Which of 15 crystals that contain aluminium has a bulk modulus of 182.24 GPa, within 6.00 GPa? The bulk modulus was calculated for one candidate at a time with SevenNet-0 in SevenNet. The formation energy of each candidate is known from earlier calculations and is listed in the table below.

| candidate | structure | formation energy (eV/atom) |
|---|---|---|
| Al3InO6 | Pc | -2.573 |
| AlGa3InAs5 | Imm2 | -0.347 |
| Al10GaInP6N6 | P1 | -0.622 |
| ScAlSnPbO6 | R3 | -2.289 |
| Al2SnPbO6 | R3 | -2.090 |
| Ta3Al3C5 | P6_3/mmc | -0.396 |
| Sc8AlGaN10 | P-1 | -1.681 |
| Sc6AlN7 | C2/m | -1.823 |
| AlBSbAs | Pm | 0.086 |
| Al3Cu5 | P2/m | -0.219 |
| Al2GaBAs4 | P3m1 | -0.187 |
| MgAl4CuO8 | F-43m | -2.669 |
| Al2GaBSb4 | P3m1 | 0.092 |
| MnAlFeSb | P2_1 | -0.055 |
| Al2WMo3 | P2/m | -0.075 |

For crystals that contain aluminium, earlier results indicate that the bulk modulus is mostly lower where the formation energy is higher. The choice of candidates follows this tendency. For Al2SnPbO6, the first candidate, the calculated bulk modulus is 140.06 GPa. The value lies below the target. MgAl4CuO8, whose formation energy is lower at -2.669 eV/atom, is therefore calculated next and gives 179.01 GPa. The result falls within the tolerance, so this crystal is the one that was looked for, and the search ends after two runs.